**Selection of a crystal with a target mean nearest-neighbour distance from crystals of space group C2/m**

Which of 10 crystals of space group C2/m has a mean nearest-neighbour distance of 2.39 Å, within 0.02 Å? The candidates are calculated one by one with r2SCAN in the unnamed code.

The known mean atomic masses of the candidates are listed in the table below.

```json
[
  {"candidate": "SiGe", "mean atomic mass (u)": 50.36},
  {"candidate": "ZrTi2VN4", "mean atomic mass (u)": 36.74},
  {"candidate": "In4PIO4", "mean atomic mass (u)": 68.11},
  {"candidate": "BeSn2Pb3Te6", "mean atomic mass (u)": 136.14},
  {"candidate": "CdSbS2Br", "mean atomic mass (u)": 75.64},
  {"candidate": "Pd3PtSi8", "mean atomic mass (u)": 61.59},
  {"candidate": "Zr3Ti2NbN6", "mean atomic mass (u)": 45.53},
  {"candidate": "VW3Si6Ge2", "mean atomic mass (u)": 76.35},
  {"candidate": "GeSnO4", "mean atomic mass (u)": 42.56},
  {"candidate": "TaCu5", "mean atomic mass (u)": 83.11}
]
```

The choice is guided by earlier results for crystals of space group C2/m, in which those with a higher mean atomic mass mostly also have a larger mean nearest-neighbour distance.

1. Starting with CdSbS2Br, the calculation gives a mean nearest-neighbour distance of 2.60 Å.
2. With the value too high, Pd3PtSi8 is chosen next for its lower mean atomic mass of 61.59 u. Its result is 2.40 Å.

The search is complete, since this crystal meets the target, 2.39 Å.